We search 12 crystals that contain tin for one with a mean nearest-neighbour distance of 2.604 Å (to within 0.020 Å), calculating candidates one by one with PBEsol in the unnamed plane-wave code.

The table below gives the known mean atomic mass of every candidate.

| candidate | mean atomic mass (u) |
|---|---|
| Zr2Hf2SnS10 (R-3m) | 65.2 |
| GaAuPdSn (P3m1) | 123.0 |
| CaRu4Sn6 (I-42m) | 105.1 |
| HoOs2Sn2 (I4/mmm) | 156.6 |
| SnPbO3 (Cmcm) | 74.8 |
| BeAg2SnS4 (I-4) | 59.0 |
| SnPbSe2 (P4/mmm) | 121.0 |
| V3Mn3Sn2 (Pm) | 69.4 |
| Ge2SnS3 (I4/mmm) | 60.0 |
| Sr6GeSnO2 (P4/mmm) | 74.9 |
| Cu2Ag10Sn3Sb (Pm) | 105.2 |
| ZnAg2SnS4 (Pmn2_1) | 66.0 |

We are guided by a trend from earlier results for crystals that contain tin: a higher mean atomic mass mostly comes with a larger mean nearest-neighbour distance. Starting with CaRu4Sn6, we obtain a mean nearest-neighbour distance of 2.650 Å. The result is above the target. Next is Sr6GeSnO2, with a lower mean atomic mass of 74.9 u, giving 2.729 Å. Against expectation, Sr6GeSnO2 moved the result away from the target. The mean atomic mass is clearly only part of the picture, and we continue. To bring the value down, the search moves to a lower mean atomic mass and takes Ge2SnS3 (60.0 u), which gives 2.616 Å. That matches the target of 2.604 Å, so this is the crystal sought.